This record follows a search through 10 lanthanum-doped crystals for a substitution energy of 2.086 eV, within 0.100 eV. Each candidate is calculated in turn with MACE-MPA-0, using MACE 0.3.16. We already have the change in volume per atom of every candidate from earlier calculations. These values are:

\begin{tabular}{lrrr}
\hline
candidate & crystal structure & defect & change in volume (\%) \\
\hline
Ba3Si4 & P4\_2/mnm & La-doped, cell of 28 atoms & -2.27 \\
BaH2 & Pnma & La-doped, cell of 24 atoms & -2.43 \\
YOs2 & P6\_3/mmc & La-doped, cell of 36 atoms & 0.57 \\
BaAu5 & P6/mmm & La-doped, cell of 36 atoms & -0.93 \\
Ba3P & P6\_3/mcm & La-doped, cell of 24 atoms & -3.61 \\
ZrSiC2 & P3m1 & La-doped, cell of 32 atoms & 2.66 \\
ThOs2B2 & Fddd & La-doped, cell of 30 atoms & 0.18 \\
YAl2 & cubic Laves & La-doped, cell of 24 atoms & 1.55 \\
Sr2HfRuO6 & C2/m & La-doped, cell of 40 atoms & 0.04 \\
NbN & WC type & La-doped, cell of 36 atoms & 2.54 \\
\hline
\end{tabular}

We rely on a trend seen in earlier results for lanthanum-doped crystals. Those with a larger change in volume per atom mostly have a higher substitution energy.

The search begins with La-doped Ba3P, and the result is 0.192 eV. Too low. Moving to a larger change in volume per atom, the search takes La-doped Sr2HfRuO6, at 0.04 %, which returns -1.488 eV. The rule of thumb fails for La-doped Sr2HfRuO6, whose result lies further from the target. So the change in volume per atom is not the only thing that counts. We continue the search. Since the value falls short of the target, La-doped ZrSiC2 was taken next because of its larger change in volume per atom of 2.66 %. The result is 2.021 eV. This is the crystal we were looking for, and the search ends here.